### A crystal with a given Debye temperature among crystals that contain sodium

Goal: a Debye temperature of 426.6 K ± 20.0 K among 11 crystals that contain sodium. Candidates are calculated one by one (PBE, Quantum ESPRESSO 7.5).

Volume per atom for each candidate, from earlier calculations:

| candidate | structure | volume per atom (Å³) |
|---|---|---|
| K3NaTe2 | P-4m2 | 42.853 |
| Na2HCl | R-3m | 19.128 |
| KNa3Te2 | P-4m2 | 36.268 |
| Na2TaNbO6 | Fm-3m | 12.587 |
| NaLaBiI | P4/mmm | 36.263 |
| Na2BrCl | P4/mmm | 25.480 |
| Na4Br3F | Pm-3m | 24.805 |
| Na3LiH4 | Pm-3m | 12.847 |
| NaLiTa2O4 | P-3m1 | 10.402 |
| NaLaPI | P4/mmm | 30.448 |
| Na2HF | P4/mmm | 13.552 |

Earlier results for crystals that contain sodium show that those with a larger volume per atom mostly have a lower Debye temperature. This guides the choice.

For Na2BrCl, tried first, the Debye temperature comes out at 244.7 K. Below the target, so a smaller volume per atom is needed: Na2HF, at 13.552 Å³, gives 471.8 K. To come down, the search turns to a larger volume per atom: Na2HCl (volume per atom 19.128 Å³) yields 320.6 K. After three runs, the search ends without a match for 426.6 K. By the results and the guiding rule, the volume per atom should fall between 13.552 Å³ and 19.128 Å³. No untried candidate has a volume per atom there. The nearest result was that of Na2HF, at 471.8 K.